Calculations with r2SCAN+D3(BJ) in GPAW 26.7.0 are used to find the biaxial strain in the (001) plane at which the minimum direct gap of Zn2SiGeN4 (Pc) comes to 2.959 eV, allowing a deviation of 0.020 eV. All structures used here were first relaxed with PBEsol. Calculations can be performed only at the following settings: 0, +0.75, +1.5 and +2.25 %.

The search begins at +0.75 %, where the value obtained is 3.211 eV. Being too high, this value calls for a second run, since the direction of change cannot be inferred from one result. At +2.25 % the value is 2.966 eV. The deviation from the target is within the tolerance, and the search ends here.